The search covers 8 chlorine vacancies in crystals that contain oxygen, of which one with a defect formation energy of 3.6 eV, to within 0.1 eV, is required. Each candidate is calculated individually with PBEsol in VASP 6.6.1. Previous calculations supply the following values of the maximum shift of a host atom for the candidates.

\begin{tabular}{lrrr}
\hline
candidate & crystal structure & defect & max. shift of a host atom (Å) \\
\hline
Li3ClO & Pm-3m & Cl vacancy, cell of 39 atoms & 0.01 \\
YClO & P4/nmm & Cl vacancy, cell of 23 atoms & 0.15 \\
CaH2CClO3 & C2/m & Cl vacancy, cell of 31 atoms & 0.25 \\
CuPb2H4Cl2O4 & P4mm & Cl vacancy (4-fold site), cell of 25 atoms & 0.11 \\
Sc2BiClO4 & P4/mmm & Cl vacancy, cell of 31 atoms & 0.02 \\
Sc4CCl4O & – & Cl vacancy (site 1 of 2), sheet, cell of 19 atoms & 0.06 \\
NaClO4 & Cmcm & Cl vacancy, cell of 35 atoms & 1.04 \\
Ba2BiSbCl2O4 & Amm2 & Cl vacancy (4-fold site), cell of 29 atoms & 0.08 \\
\hline
\end{tabular}

Previous results for chlorine vacancies in crystals that contain oxygen indicate that the defect formation energy is mostly lower where the maximum shift of a host atom is larger. This relation informs the selection.

The first candidate is the Cl vacancy in YClO, for which the defect formation energy comes out as 4.1 eV. This result is too high, so a crystal with a larger maximum shift of a host atom is taken next: the Cl vacancy in CaH2CClO3, with a maximum shift of a host atom of 0.25 Å. It gives 3.6 eV. This crystal is therefore the one sought, and the search ends.